In this section I look for the strain along [1-100] under uniaxial stress that brings the minimum direct gap of ZnCdSi2O6 (R3) to 3.109 eV, within 0.007 eV, with calculations done in Quantum ESPRESSO at the PBEsol level. Only the settings 0, +1, +2 and +3 % were available for the runs.

I started with a run at 0 %, which gives 3.151 eV. Run one used an end setting and came out too high. That leaves settings on one side only. Next is +1 %, which gives 3.114 eV. That is within the tolerance, so this run concluded the search.